**Adjusting share of Se replaced by Te to reach a target mean nearest-neighbour distance in Zn2CdSe3 (P3m1)**

At which share of Se replaced by Te does the mean nearest-neighbour distance of Zn2CdSe3 (P3m1) reach 2.666 Å, within 0.009 Å? Calculations with Stillinger-Weber in LAMMPS 22 Jul 2025 answer the question. Calculations are available only at 0, 33.3, 66.7 and 100 %.

The first run, at 33.3 %, gives 2.529 Å.

The result lies below the target. Since one run cannot show the direction, a second one is made at 0 %. It yields 2.476 Å.

Since the value moved away from the target, a run on the other side is made at 66.7 %. It yields 2.581 Å.

The value came closer but not close enough, so the search continues further, at 100 %. It gives 2.663 Å.

That is close enough to the target of 2.666 Å, and the search stops here.